# A target shear modulus among crystals that contain tin

Which of 11 crystals that contain tin has a shear modulus of 31 GPa, within 1 GPa, is settled here by calculating the candidates one after another with PET-MAD-S 1.6 in UPET 0.3.1. Listed in the following table is the mean nearest-neighbour distance of each candidate, as obtained in earlier calculations.

| candidate | structure | mean nearest-neighbour distance (Å) |
|---|---|---|
| Mg2GeSnAs4 | I-4 | 2.51 |
| Cu4PdSn | F-43m | 2.57 |
| GeSn3F8 | C2 | 2.03 |
| SnPb2TeSe2 | I4/mmm | 3.08 |
| SiGe2Sn3 | Cm | 2.54 |
| ZnSnSbAs | I2_12_12_1 | 2.56 |
| Mg4SiGe2SnN8 | P1 | 1.89 |
| K2SnI6 | Fm-3m | 3.14 |
| HgSnN2 | R3m | 2.10 |
| Sn2NClF4 | Pmmm | 2.10 |
| SiSn2Pb | P3m1 | 2.69 |

Within crystals that contain tin, earlier results show that the shear modulus is mostly lower where the mean nearest-neighbour distance is larger. This tendency guides the selection. The first candidate is Mg4SiGe2SnN8, with a shear modulus of 88 GPa. To bring the value down, the next candidate is SnPb2TeSe2, whose mean nearest-neighbour distance is larger at 3.08 Å. The result is 13 GPa. From a straight line through the last two points, a mean nearest-neighbour distance of about 2.79 Å should meet the target. The nearest candidate left is SiSn2Pb, at 2.69 Å, giving 18 GPa. Since the value is too low, a crystal with a smaller mean nearest-neighbour distance is chosen next. This is Mg2GeSnAs4, with 2.51 Å, and it gives 25 GPa. To bring the value up, the next candidate is HgSnN2, whose mean nearest-neighbour distance is smaller at 2.10 Å. The result is 31 GPa. Here the tolerance is met, and this crystal is the one that was looked for.